# Searching crystals that contain indium for a target volume per atom

To find which of 10 crystals that contain indium reaches a volume per atom of 20.1 Å³ within 0.5 Å³, the candidates are calculated one after another with SevenNet at the SevenNet-0 level.

The table below gives the mean atomic mass of each candidate, which is known beforehand.

| candidate | structure | mean atomic mass (u) |
|---|---|---|
| MgIn2O4 | I4/mmm | 45.42 |
| YAl2InN4 | C2/m | 39.21 |
| InCuAgIr | Pmmm | 119.61 |
| TaInO2 | P-6m2 | 81.94 |
| TaIn | CsCl type | 147.88 |
| AlGaIn2N4 | P3m1 | 47.80 |
| In2CuPSe2 | I-4m2 | 80.35 |
| AlGaInAs3 | Cm | 72.72 |
| ZnIn4SiN6 | Cm | 53.07 |
| InCuW2O8 | P2 | 56.17 |

Since earlier results for crystals that contain indium show that those with a higher mean atomic mass mostly have a larger volume per atom, the mean atomic mass of each candidate offered a guide to where its volume per atom would lie.

InCuAgIr is taken as the first candidate and yields 16.2 Å³. The value lies below the target, which points to a candidate whose mean atomic mass is higher. For TaIn, with 147.88 u, the result is 20.0 Å³. The crystal thus satisfies the requirement, and the search concluded after two runs.